The question addressed here was at which biaxial strain in the (0001) plane the band gap of ZrS2 (R-3m) would equal 0.948 eV to within 0.004 eV. It was answered with vdW-DF-cx calculations in VASP. Prior to these calculations, the structures were relaxed with r2SCAN+D3(BJ). The grid of settings comprised -1, -0.5, 0, +0.5 and +1 % only.

At 0 %, the initial calculation yielded 0.909 eV. Since the value was below the target and one run gave no indication of direction, a second calculation was performed at −1 %, yielding 0.865 eV. According to a linear estimate based on the last two runs, the target lay at about +0.89 %. The next run was therefore made at +1 %, giving 0.948 eV. The result met the target of 0.948 eV within the tolerance, so no further runs were made.